### Looking for the right elastic constant C33 among crystals of three elements

Which of 13 crystals of three elements has an elastic constant C33 of 367.79 GPa, within 10.00 GPa? To find out, we calculate the elastic constant C33 with PET-OMat-S in UPET 0.3.1, one candidate at a time.

We can start from earlier results, which give the following values of mean nearest-neighbour distance for the candidates.

| candidate | structure | mean nearest-neighbour distance (Å) |
|---|---|---|
| GeSn2Pb3 | P3m1 | 2.842 |
| WMoC | I4_1md | 2.064 |
| Ge3Sn3C2 | R3m | 2.285 |
| Fe2Co5Ni | P4/mmm | 2.479 |
| Cu2PtW | P4/mmm | 2.666 |
| TaSN | P4/nmm | 2.290 |
| Al3NiAg2 | P4/mmm | 2.668 |
| YMnC | P4/nmm | 2.257 |
| Ti5VC4 | P-3m1 | 2.085 |
| V2AlC | R3m | 2.199 |
| Fe6SiSn2 | P-62m | 2.415 |
| TaWC | P3m1 | 2.152 |
| Na3CrI6 | P-31c | 2.908 |

Earlier results for crystals of three elements offer a useful guide: those with a larger mean nearest-neighbour distance mostly have a lower elastic constant C33.

We start with Ti5VC4, which comes out at 328.58 GPa. Since the value falls short, we look for a smaller mean nearest-neighbour distance and choose WMoC, with 2.064 Å. Its result is 376.37 GPa. So this is the crystal we set out to find, and it took two runs to get there.